### Setting the volume per atom of Si5Ge2SnC4 (Cm) by adjusting the biaxial strain in the (010) plane

Using SevenNet-l3i5 in SevenNet 0.13.0, we look for the biaxial strain in the (010) plane that brings the volume per atom of Si5Ge2SnC4 (Cm) to 14.879 Å³, within 0.020 Å³. Only the settings 0, +0.75, +1.5 and +2.25 % are available for runs.

We start at 0 %, which gives 14.570 Å³. The value so far is too low. Since stretching a crystal usually gives it more volume, the next run moves to +0.75 %, which gives 14.721 Å³. From a straight line through the last two runs, the target should lie near +1.53 %. A run at +1.5 %, the nearest setting on offer, gives 14.873 Å³. The result lies within the tolerance, which ends the search after three runs.

Here is the full list of runs from this section, in the order they were run.

| strain (%) | volume per atom (Å³) |
|---|---|
| 0 | 14.570 |
| 0.75 | 14.721 |
| 1.5 | 14.873 |